The question is which strain along [010] under uniaxial stress gives Hg4GeSnSe8 (C2) a volume per atom of 28.430 Å³, allowing 0.020 Å³. It is settled by r2SCAN calculations in the unnamed code. Calculations are available only at the following settings: 0, +1.2, +2.4 and +3.6 %.

The first run, at 0 %, gives 28.128 Å³. Given that stretching a crystal usually gives it more volume, and that the present result is too low, the search continues with +2.4 %. The value there is 28.423 Å³. The search is complete after two runs, since the result lies within the tolerance.